# Locating the pressure at which PbS (rock salt) attains a required longitudinal speed of sound

To identify the pressure giving a longitudinal speed of sound of 3.84 km/s (tolerance 0.01 km/s) for PbS (rock salt), we performed PBEsol calculations in Quantum ESPRESSO at several settings. Runs are available at 0, 1, 2 and 3 GPa and at no other settings.

The initial setting of 0 GPa results in 3.68 km/s.

An undershoot at the very first run, which used the outermost setting, leaves a single direction open. Moving one step in that direction, to 1 GPa, gives 3.74 km/s.

The last two values, joined by a straight line, point to about 2.7 GPa. Since 3 GPa is the closest available setting, it was used next and gives 3.84 km/s.

This lies within the tolerance, and the search ends here.